**Biaxial strain in its plane as a control on the ionisation energy of GeSnSe2S2 (single layer)**

Calculations with PBE+D3(BJ) in VASP serve to locate the biaxial strain in its plane at which GeSnSe2S2 (single layer) reaches an ionisation energy of 5.519 eV, within 0.030 eV. The available settings were limited to -2.4, -1.2, 0, +1.2 and +2.4 %.

At 0 %, the first run yields 5.790 eV.

The result lies above the target. To find out which way to move, the next run is made at -1.2 %, which gives 5.659 eV.

Linear estimation from the last two runs gives about -2.5 %. At -2.4 %, the closest setting available, the result is 5.515 eV.

With this value inside the tolerance, the search stops after three runs.